### The mean nearest-neighbour distance of crystals that contain tungsten and the choice of a candidate

The search is for a crystal among 12 crystals that contain tungsten whose mean nearest-neighbour distance is 2.2757 Å, within 0.0300 Å. Candidates are calculated one at a time with PBE in VASP 6.6.1. For all candidates, the mean atomic mass is known beforehand. It is listed below.

```json
[
  {"candidate": "Ni3W2Si (P6_3/mmc)", "mean atomic mass (u)": 95.31},
  {"candidate": "W3Mo2N5 (P-6m2)", "mean atomic mass (u)": 81.35},
  {"candidate": "ZrCu6W (Pmm2)", "mean atomic mass (u)": 82.04},
  {"candidate": "WMo (Ama2)", "mean atomic mass (u)": 139.90},
  {"candidate": "Ti2NbRu4W (Pmmm)", "mean atomic mass (u)": 97.09},
  {"candidate": "ReW3O12 (Im-3m)", "mean atomic mass (u)": 58.11},
  {"candidate": "WMoO6 (P2_1/m)", "mean atomic mass (u)": 46.97},
  {"candidate": "WSiO4 (P-42_1m)", "mean atomic mass (u)": 45.99},
  {"candidate": "Ti2WC3 (I4/mmm)", "mean atomic mass (u)": 52.60},
  {"candidate": "WSO2 (P4/mmm)", "mean atomic mass (u)": 61.97},
  {"candidate": "FeWB (Fmmm)", "mean atomic mass (u)": 83.50},
  {"candidate": "NiWSi4 (C2/m)", "mean atomic mass (u)": 59.15}
]
```

The choice of candidates rests on earlier results for crystals that contain tungsten: in these, a higher mean atomic mass usually comes with a larger mean nearest-neighbour distance.

The search starts with Ti2NbRu4W, which gives 2.6600 Å.

The result is too high. The next candidate therefore has a lower mean atomic mass: WSO2, at 61.97 u, which gives 2.0277 Å.

A straight line through the last two results puts the target at a mean atomic mass of about 75.74 u. Among the crystals left, W3Mo2N5 comes nearest, with 81.35 u, and it gives 2.1817 Å.

A straight line through the last two results suggests a mean atomic mass near 93.18 u. Ni3W2Si, at 95.31 u, is the nearest remaining candidate and yields 2.4690 Å.

A linear estimate from the last two results places the target near a mean atomic mass of 85.92 u. The closest remaining candidate is FeWB, at 83.50 u, which yields 2.2937 Å.

With this result the search is complete after five runs, and this crystal is the one sought.